### Crystals that contain molybdenum: screening by shear modulus

Search among 11 crystals that contain molybdenum for one with a shear modulus of 77.4 GPa, with a tolerance of 5.0 GPa. The shear modulus of each candidate is calculated in turn, with PET-OMAD-S in UPET 0.3.1. Earlier calculations already give the formation energy of every candidate, listed below.

```
candidate	formation energy (eV/atom)
WMo5N6 (P-3m1)	-0.59
HfMo5N6 (C2/m)	-0.77
Ti4Al3Mo (Cm)	-0.24
Ti4Mo3N7 (C2/m)	-1.29
W2MoSn6 (C222)	0.31
TaW2MoP4 (Cm)	-0.69
NbMo (Imm2)	-0.08
Ta2ReMoP4 (Pmm2)	-0.73
ZrTaWMoSi8 (P2)	-0.50
TiTaMo2 (P4/mmm)	-0.11
Al2Ru3Mo3 (R32)	-0.17
```

Within crystals that contain molybdenum, earlier results mostly pair a higher formation energy with a lower shear modulus. The selection follows this. First candidate: TiTaMo2, with a shear modulus of 32.4 GPa. With the value too low, WMo5N6 comes next for its lower formation energy of -0.59 eV/atom, and it gives 202.1 GPa. The linear estimate from the last two results is a formation energy of about -0.24 eV/atom. Of the crystals left, Ti4Al3Mo, at -0.24 eV/atom, is nearest, and it gives 57.7 GPa. Since this falls short, a candidate with a lower formation energy is chosen: ZrTaWMoSi8 (-0.50 eV/atom), which returns 111.9 GPa. Ending the search at this point. The runs made so far, read together with the search rule, place the formation energy of the wanted crystal between -0.50 eV/atom and -0.24 eV/atom. No candidate left untried has a formation energy in that interval. The nearest we came was Ti4Al3Mo's value of 57.7 GPa.